Setting the maximum atomic spin moment of MnNiSb (half-Heusler) by pressure

Task: find the pressure at which the maximum atomic spin moment of MnNiSb (half-Heusler) reaches 3.747 μB, within 0.008 μB. Calculations use r2SCAN in VASP. The crystal structures were relaxed beforehand with PBEsol. Results can be obtained only for 0, 5, 10, 15 and 20 GPa.

First run, at 0 GPa: 3.887 μB. The first run used a setting at the end of the range. Its result was too high. Only settings on one side remain. The next run uses 10 GPa. It gives 3.786 μB. A straight line through the last two runs reaches the target at about 13.9 GPa. The nearest available setting is 15 GPa. It gives 3.750 μB. This is within the tolerance. The search ends after three runs.